This entry records a search for the biaxial strain in the (0001) plane that brings the strain normal to the plane of ZrTi2WC4 (R-3m) to 1.2 %, with a tolerance of 0.2 %. Each run uses MACE-MPA-0 in MACE 0.3.16. Runs can be carried out at -3, -1.5, +1.5 and +3 %, and nowhere in between.

The search begins at +1.5 %, which gives -1.1 %. At this stage the result is too low. It is known that a crystal that is stretched in a plane usually gets thinner across it, so the search moved to -1.5 %, which gave 1.1 %. As this is within the tolerance around the target, the search ends.